The question is which of 11 crystals of space group P3m1 has a band gap within 0.05 eV of 3.38 eV. Calculations with PBEsol in VASP 6.6.1 are made for one candidate after another.

The formation energy of each candidate is known from earlier calculations. The following table lists these values.

| candidate | formation energy (eV/atom) |
|---|---|
| SiGe2Sn3C2 | 0.488 |
| ScGaAs2 | −0.519 |
| InCuAu2 | 0.057 |
| Lu2YSc3O9 | −3.550 |
| LiGaO2 | −1.916 |
| Ge7Sn | 0.038 |
| ZrTiMoN3 | −1.383 |
| ScGaIn2P4 | −0.387 |
| Sc2AlGaP4 | −0.625 |
| Hg2TeS | −0.113 |
| ZnBeHgTe3 | −0.234 |

Among crystals of space group P3m1, a higher formation energy mostly goes with a smaller band gap, as earlier results show. The search uses this to choose the next candidate.

The first candidate, Hg2TeS, gives 0.00 eV.

A result that is too low calls for a lower formation energy. The candidate Lu2YSc3O9 has −3.550 eV/atom. It yields 3.35 eV.

The target was 3.38 eV, and this result lies within the tolerance. This crystal is therefore the one that was sought.